### The in-plane stress of ZrNb2MoN4 (P-3m1) as a function of biaxial strain in the (11-20) plane: locating the target

We want the biaxial strain in the (11-20) plane at which the in-plane stress of ZrNb2MoN4 (P-3m1) comes to 12.6 GPa, give or take 1.0 GPa, and we are finding it with PBEsol in VASP. We can carry out the calculations at -2, -1, +1 and +2 %, and at no other settings.

We started at -1 % and got -6.1 GPa. Our current value is too low, and more stretching needs more tensile stress. That tells us which side to search, so the next setting was +1 %, giving 6.3 GPa.

A linear estimate from the last two runs points to about +2.0 %. The nearest available setting is +2 %, and it gives 12.5 GPa. That is within the tolerance, so the search ends here after three runs.